In this exercise, the electron affinity of 11 films that contain oxygen is calculated one at a time with HSEsol in VASP 6.6.1 until one comes within 0.10 eV of 3.49 eV. The crystal structures were relaxed beforehand with HSE06, a different method from the one used for these values.

Earlier calculations give the band gap of each candidate, listed in the table below.

```
candidate         crystal structure    film  band gap (eV)
Mg2ZnCdO4(11-20)               P3m1   5.0 Å            3.1
GaSiO3(11-20)                 P-31m   9.4 Å            4.7
ZnAlNO(100)                  Pca2_1  13.7 Å            3.0
SnO2(101)                    rutile  13.3 Å            2.2
TaNO(100)                    P2_1/c   9.8 Å            2.7
CaAl2O4(010)                 P2_1/m   5.7 Å            5.2
KTlO(010)                      C2/m   3.6 Å            2.5
Ga2O3(010)                     Pbcn   5.0 Å            2.9
ZnMoO4(001)                    P2/c   7.3 Å            3.8
NbAlO4(010)                P2_12_12   7.4 Å            3.9
SiO2(101)                    rutile   9.0 Å            6.1
```

For films that contain oxygen, the band gap and the electron affinity mostly move in opposite directions in earlier results, with a larger band gap going with a smaller electron affinity. The choice below follows this.

We start with ZnMoO4(001). Its electron affinity comes out as 4.85 eV.

With the value above the target, GaSiO3(11-20) is chosen for its larger band gap of 4.7 eV. It yields 3.53 eV.

The search among the candidates therefore ends with this crystal, whose result lies within the tolerance.